## Candidate search for a given density among crystals that contain silver

Among 11 crystals that contain silver, one with a density of 2.175 g/cm³ ± 0.200 g/cm³ is sought. Each candidate is calculated in turn, using PET-MAD-S 1.6 in UPET 0.3.1. The mean atomic mass of each candidate is already known:

\begin{tabular}{lrr}
\hline
candidate & structure & mean atomic mass (u) \\
\hline
AgSbS & Pnma & 87.2 \\
K5AgS3 & P-62m & 44.4 \\
Tl2CuAgTe4 & I-4 & 136.3 \\
ZnAg2Sn & Heusler & 100.0 \\
CuAgSb2S4 & Pmn2\_1 & 67.9 \\
Ba2Ag2BiP & P-6m2 & 121.7 \\
GaAgSeS & Cc & 72.2 \\
AlCu2Ag2 & R3m & 74.0 \\
BaAgF3 & cubic perovskite & 60.4 \\
CdAg2Sn & Heusler & 111.7 \\
Zn2InAgSe4 & Pm & 83.7 \\
\hline
\end{tabular}

Guide for the choice: in earlier results on crystals that contain silver, those with a higher mean atomic mass mostly had a higher density.

First candidate: GaAgSeS. Its density is 5.189 g/cm³. Above target. BaAgF3, whose mean atomic mass is lower at 60.4 u, gives 5.544 g/cm³. For BaAgF3 the result moved the wrong way. This shows that mean atomic mass alone does not determine the outcome. The search continues. A candidate with a lower mean atomic mass should bring the value down. The next one is K5AgS3, whose mean atomic mass is 44.4 u, and it gives 2.255 g/cm³. This is the crystal that was sought. The search ends.